# Change in volume per atom of CuAuPd2Sn2 (P-3m1) as a function of pressure

The task is to find the pressure at which the change in volume per atom of CuAuPd2Sn2 (P-3m1) reaches -2.0 %, within 0.3 %. PET-OMat-S calculations in UPET 0.3.1 provide the answer. We can run calculations only at 2.5, 5, 7.5 and 10 GPa.

The search begins at 7.5 GPa, which gives -5.6 %. With the value too low and only one run done, we test 10 GPa to find the direction. It returns -7.2 %. A straight line through the last two runs reaches the target at about 1.9 GPa. The nearest available setting is 2.5 GPa, which gives -2.1 %. That result meets the tolerance, and the search ends after three runs.

All runs described so far appear in the table below in the order they were made.

```
pressure (GPa)  change in volume (%)
7.5                             -5.6
10                              -7.2
2.5                             -2.1
```